# Selecting crystals that contain aluminium by their Debye temperature

We sought the crystal among 8 crystals that contain aluminium whose Debye temperature is 451.89 K, within 20.00 K. The Debye temperature was calculated for one candidate at a time with PBE in the unnamed plane-wave code.

The table below lists the mean nearest-neighbour distance of each candidate, taken from earlier calculations.

```
candidate	mean nearest-neighbour distance (Å)
LaAl3Pt (I4mm)	2.6425
YSc4AlN6 (Cm)	2.1865
AlInO3 (C2/m)	1.8549
AlRh (P3m1)	2.5306
Al2SbAs (R3m)	2.5402
K2NaAlAsP (Ima2)	2.8303
Sc6AlN7 (C2/m)	2.1914
AlGa2B3P6 (Cm)	2.0850
```

Among crystals that contain aluminium, a larger mean nearest-neighbour distance mostly goes with a lower Debye temperature, according to earlier results. We use this to guide the search.

1. For the first candidate, Sc6AlN7, the Debye temperature came out as 884.04 K.
2. With the result above the target, we turned to K2NaAlAsP, whose mean nearest-neighbour distance of 2.8303 Å is larger. It yielded 276.81 K.
3. A straight line through the last two results puts the target at a mean nearest-neighbour distance of about 2.6461 Å. Of the remaining candidates, LaAl3Pt comes nearest, at 2.6425 Å, and it gave 310.59 K.
4. Since the value was below the target, we chose a crystal with a smaller mean nearest-neighbour distance. The choice was AlRh, at 2.5306 Å, which gave 383.08 K.

After four runs, no candidate met the search criterion. The values obtained, together with the selection rule, place the mean nearest-neighbour distance of the sought crystal between 2.1914 Å and 2.5306 Å. No remaining untested crystal has a mean nearest-neighbour distance in that range. The nearest value, 383.08 K, was obtained for AlRh.